### Finding the thickness of a film with (001) faces that gives CaF2 (Pnma) a set electron affinity

At which thickness of a film with (001) faces does the electron affinity of CaF2 (Pnma) come to 1.02 eV? We accept results within 0.01 eV. The calculations use PBE in CP2K 2026.2. Before these calculations, the structures had been relaxed with a different method, PBEsol. Only the following settings are possible for the runs: 3.5, 7, 10.4 and 13.9 Å.

We start at 7 Å. The result is 1.17 eV. That is too high. To find out which way to go, we make a second run at 10.4 Å. The result is 1.05 eV. We moved in the right direction but did not reach the target. So we continue to 13.9 Å. The result is 1.02 eV. This result is within the tolerance. The search took three runs in total.